Goal: a volume per atom of 13.87 Å³ for TaNbO5 (C2/m), within 0.02 Å³, set by pressure. All runs are CHGNet 0.3.0 calculations in the chgnet package. Permitted settings for the runs are 0, 1.5, 3 and 6 GPa. Intermediate values are not available.

Starting at 0 GPa gives 14.29 Å³. The current value is too high, and pressure lowers the volume per atom. The search therefore moves to 1.5 GPa. The result there is 14.18 Å³. From a straight line through the last two points, the target lies near 5.7 GPa. At 6 GPa, the nearest setting, the result is 13.88 Å³. The result lies within the tolerance, and no further runs are needed.